Which of 11 crystals of four elements has a minimum direct gap of 8.253 eV, within 0.300 eV? We calculate the minimum direct gap for one candidate at a time. Each run uses PBE0@PBE in GPAW 26.7.0. Before these calculations, all structures were relaxed with PBEsol.

The mean atomic mass is already known for each candidate. The table lists it.

| candidate | structure | mean atomic mass (u) |
|---|---|---|
| YBi2ClO4 | P4/mmm | 75.8 |
| K2Be2SbAs | P-6m2 | 48.8 |
| MgPb2TeSe2 | Imm2 | 120.7 |
| Al5InAs4P2 | Pmm2 | 50.9 |
| SrCaHf2O6 | Amm2 | 58.1 |
| Li5AgSO2 | P4/mmm | 23.0 |
| Cs2SnPbBr6 | P4/m | 107.1 |
| AlGa4InAs6 | Cm | 72.5 |
| ZrHfSi2O8 | I-4m2 | 37.8 |
| Cs2Pb2BrCl5 | Cmmm | 93.7 |
| Li2BeSiO4 | C222_1 | 14.4 |

For crystals of four elements, earlier results link two properties. A higher mean atomic mass mostly comes with a smaller minimum direct gap. We pick candidates with this in mind.

First comes YBi2ClO4. The calculated minimum direct gap is 3.441 eV.

The last result is too low. We therefore try Li2BeSiO4, whose mean atomic mass of 14.4 u is lower. This gives 8.351 eV.

The result is close enough to the target. This crystal is the answer.